This section determines the strain along [010] under uniaxial stress for which MgCd2SnO4 (Amm2) attains a density of 5.986 g/cm³, to within 0.006 g/cm³, using PBE+D3(BJ) calculations in Quantum ESPRESSO 7.5. Runs can be carried out only at -2, -1, 0, +1 and +2 %, so the answer has to be found among these settings.

The first calculation, at 0 %, gives 6.013 g/cm³. So far the value is too high. Since stretching a crystal usually lowers its density, the next setting should lie on the side that corrects this, and +2 % was chosen. It gave 5.960 g/cm³.

A linear estimate from the last two points puts the target at roughly +1.0 %. The next run is therefore made at +1 %, the nearest available setting, and gives 5.985 g/cm³. This is within the tolerance, and the search ends here after three runs.